Goal: among 10 crystals that contain gallium, find one with a minimum direct gap of 3.69 eV (tolerance 0.10 eV). Each candidate is calculated separately in VASP 6.6.1 at the r2SCAN level. Before these calculations, all structures had been relaxed using PBEsol. Listed below is the mean atomic mass of every candidate, known in advance.

| candidate | mean atomic mass (u) |
|---|---|
| GaIn3N4 (P-4m2) | 58.8 |
| YAl2GaN4 (Pmm2) | 33.6 |
| Al2GaInN4 (P2/m) | 36.8 |
| Y3GaN4 (P-4m2) | 49.1 |
| AlGaO3 (R3c) | 28.9 |
| GaInHgTe4 (Aem2) | 127.9 |
| LiGaO2 (P4_12_12) | 27.2 |
| Ga5InN6 (P2/m) | 45.6 |
| Al2GaBN4 (I-42m) | 23.8 |
| Y2Sc3GaN6 (P3m1) | 38.9 |

Earlier results for crystals that contain gallium show that those with a higher mean atomic mass mostly have a smaller minimum direct gap. This guides the choice.

The first calculation, for Y2Sc3GaN6, gives 1.48 eV. The result is below target. Next comes Al2GaBN4, whose mean atomic mass is lower at 23.8 u, and it gives 3.62 eV. It meets the target of 3.69 eV. This is the crystal sought.